The aim was to find which of 12 crystals of three elements had a band gap of 3.480 eV, within 0.300 eV. The band gap was calculated for one candidate at a time with HSE06 in the unnamed plane-wave code. For each candidate the mean nearest-neighbour distance was known from earlier calculations, as listed in the following table.

```json
[
  {"candidate": "BaCuGe3", "structure": "Fmm2", "mean nearest-neighbour distance (Å)": 2.72},
  {"candidate": "Mg5ZnTe6", "structure": "P-31m", "mean nearest-neighbour distance (Å)": 2.94},
  {"candidate": "HfTiO4", "structure": "Pmc2_1", "mean nearest-neighbour distance (Å)": 1.89},
  {"candidate": "MgCd5Te6", "structure": "Pm", "mean nearest-neighbour distance (Å)": 2.83},
  {"candidate": "Ca3V2O8", "structure": "C2/m", "mean nearest-neighbour distance (Å)": 1.83},
  {"candidate": "TaNb3B4", "structure": "Pm-3m", "mean nearest-neighbour distance (Å)": 2.29},
  {"candidate": "Zr3NbC4", "structure": "Cmmm", "mean nearest-neighbour distance (Å)": 2.29},
  {"candidate": "HfV3Co4", "structure": "Im-3m", "mean nearest-neighbour distance (Å)": 2.59},
  {"candidate": "Ca3PbF8", "structure": "Pm-3m", "mean nearest-neighbour distance (Å)": 2.41},
  {"candidate": "CaSiF6", "structure": "Fm-3m", "mean nearest-neighbour distance (Å)": 1.76},
  {"candidate": "Sn2Se3S", "structure": "Fmm2", "mean nearest-neighbour distance (Å)": 2.56},
  {"candidate": "CdWS4", "structure": "I4_1/a", "mean nearest-neighbour distance (Å)": 2.25}
]
```

Previous results for crystals of three elements indicated that the band gap mostly fell as the mean nearest-neighbour distance rose, those with a larger mean nearest-neighbour distance having a smaller band gap. The search followed this. First, BaCuGe3 was calculated: 0.000 eV. Since the value fell short of the target, CdWS4, with its smaller mean nearest-neighbour distance of 2.25 Å, was taken next, giving 1.096 eV. Too low, so the search moved to a smaller mean nearest-neighbour distance, choosing HfTiO4 at 1.89 Å. It gave 4.294 eV. The search ended without a match. From the results so far and the rule that guided the search, the wanted crystal was expected to have a mean nearest-neighbour distance between 1.89 Å and 2.25 Å, but none of the untried candidates fell in that range. The closest result was that of HfTiO4, at 4.294 eV.